Worked example: searching crystals of space group Pm-3m for a given density

Using VASP 6.6.1 and LDA, the density of 10 crystals of space group Pm-3m is calculated candidate by candidate until one reaches 3.0 g/cm³ within 0.2 g/cm³.

The table gives the known mean atomic mass of the candidates.

| candidate | mean atomic mass (u) |
|---|---|
| Si | 28.1 |
| LaB6 | 29.1 |
| La3SnC | 109.5 |
| Te | 127.6 |
| Li | 6.9 |
| Cd | 112.4 |
| Na3BrO | 33.0 |
| Br | 79.9 |
| Re | 186.2 |
| P | 31.0 |

To guide the choice, we use a trend from earlier results for crystals of space group Pm-3m: those with a higher mean atomic mass mostly have a higher density.

For Te, the first candidate, the result is 6.9 g/cm³.

To bring the result down, the search picks a crystal with a lower mean atomic mass: Br (79.9 u). It gives 5.0 g/cm³.

By a straight line through the two latest results, the target lies near a mean atomic mass of 29.7 u. Trying LaB6 (29.1 u) gives 4.9 g/cm³.

To bring the value down, Li is calculated (mean atomic mass 6.9 u, lower): 0.6 g/cm³.

Next, a linear estimate gives a mean atomic mass of about 19.3 u, and Si, with 28.1 u, is the closest candidate left. It gives 3.0 g/cm³.

Here we have found the crystal in question, and no further run is needed.